**Which of the point defects in crystals that contain germanium has the wanted change in volume per atom**

Candidates: 11 point defects in crystals that contain germanium. Wanted: a change in volume per atom of -13.642 %, tolerance 0.400 %. The change in volume per atom is computed candidate by candidate with GFN1-xTB in tblite.

Earlier calculations give the distance to the site's neighbours for every candidate. These values are listed here.

```
candidate  crystal structure                      defect  mean distance to neighbours (Å)
Si4Ge7Sn3                R3m                     14.3% C                             2.24
Si5Ge4Sn                 R3m                    8.33% Sb                             2.65
Si6GeC5                   Cm   S-doped, cell of 36 atoms                             2.17
Si2GeSn2                Imm2                      25% As                             2.49
Ge5Sn3                 P-43m                     16.7% C                             2.05
Si2Ge                     Cm                     12.5% P                             2.40
Si4Ge7Sn                P3m1   B-doped, cell of 36 atoms                             2.20
Ge                  P6_3/mmc   P-doped, cell of 36 atoms                             2.52
Si5Ge6Sn                P3m1                     16.7% C                             2.22
SiGe3Sn2                P3m1  Bi-doped, cell of 36 atoms                             2.72
Si4Ge5Sn3               P3m1                    16.7% Al                             2.55
```

Earlier results for point defects in crystals that contain germanium show a trend. Those with a larger distance to the site's neighbours mostly have a larger change in volume per atom. This guides the choice of the next candidate. The search starts with Bi-doped SiGe3Sn2, which gives 0.408 %. The value is too high, so the search moves to a smaller distance to the site's neighbours. S-doped Si6GeC5 has 2.17 Å, and its result is 4.058 %. Unexpected: S-doped Si6GeC5 ends up further from the target. The distance to the site's neighbours is not the whole story. The search continues. To bring the value down, the next crystal needed a smaller distance to the site's neighbours. I took Ge5Sn3 with 16.7% C, with 2.05 Å, and the result was -13.658 %. The target was -13.642 %. This crystal meets it. No further candidates are needed.